Calculations with PBEsol, run in VASP, are used to find the pressure that brings the transverse speed of sound of LiZnP (half-Heusler) to 3.913 km/s, allowing 0.009 km/s either way. The choice is limited, as the calculations can be carried out only at 0, 3, 6 and 12 GPa.

A first calculation at 0 GPa comes out at 3.826 km/s.

The search began at an extreme setting, and the result came out too low. That leaves settings on one side only. Trying 3 GPa next gives 3.910 km/s. That is within the tolerance, so the search stops here.